### Matching a wanted effective electron mass within crystals that contain selenium

Among 11 crystals that contain selenium, we look for one with an effective electron mass of 0.504 mₑ, within 0.020 mₑ. Each candidate is calculated in turn with r2SCAN+D3(BJ) in VASP 6.6.1. Each crystal structure had been relaxed with PBEsol beforehand.

Earlier calculations give the band gap of each candidate:

| candidate | band gap (eV) |
|---|---|
| Cd6TeSe5 (R3) | 1.089 |
| ZnCd5Se4S2 (P3m1) | 1.177 |
| MgZn2SeS2 (I-4m2) | 2.623 |
| Ge2SeS3 (C2) | 2.381 |
| Cd5SnSe4S2 (P3m1) | 1.004 |
| Cd5HgSe4S2 (P3m1) | 0.591 |
| CsInSe3 (P2_1/c) | 1.792 |
| MgCd2SeS2 (I-4m2) | 1.932 |
| Al2GaInSe6 (R3) | 0.785 |
| MgZnSe2 (R3m) | 2.261 |
| GeSeS (I2_12_12_1) | 2.001 |

For crystals that contain selenium, previous calculations show a trend: the band gap and the effective electron mass mostly rise together. A larger band gap therefore suggests a larger effective electron mass.

1. The calculation for Cd5SnSe4S2, the first candidate, gives 0.199 mₑ.
2. The result is below the target. We turn to GeSeS, whose band gap is larger at 2.001 eV, and obtain 0.518 mₑ.

The search stops here, since this crystal meets the requirement. It took two runs.